Using the unnamed code at the rVV10 level, we search for the biaxial strain in the (0001) plane that brings the density of ScGaGe2Te5 (P3m1) to 5.656 g/cm³ within 0.006 g/cm³. Runs are available at -1, 0, +1 and +2 % and at no intermediate values.

Initially, at 0 %, the value is 5.617 g/cm³.

Physical reasoning sets the next step: stretching a crystal usually lowers its density. As the value is too low, the search continues at -1 % and obtains 5.652 g/cm³.

The result agrees with the target of 5.656 g/cm³ within the tolerance, and the search is complete.